This search seeks the thickness of a film with (001) faces for which the density of states near the Fermi level of ZrSi2 (Cmcm) equals 0.52 states/eV per atom within 0.01 states/eV per atom. All runs are PBE calculations in Quantum ESPRESSO 7.5. Only the settings 3.7, 5.5, 7.4 and 9.2 Å are available for calculation.

Starting at 9.2 Å, the result is 0.38 states/eV per atom. At the starting setting, which lies at one end of the range, the value came out too low. All remaining candidates lie on one side of this setting. Of these, 7.4 Å was run next. Its result is 0.40 states/eV per atom.

The last step moved toward the target without reaching it. Going further, the run at 5.5 Å gives 0.52 states/eV per atom. This result matches the target of 0.52 states/eV per atom within the tolerance. The search ends here, after three runs.

The following table gives every run described above, in the order of execution.

```
thickness (Å)  DOS within 0.2 eV of the Fermi level (states/eV per atom)
9.2                                                                 0.38
7.4                                                                 0.40
5.5                                                                 0.52
```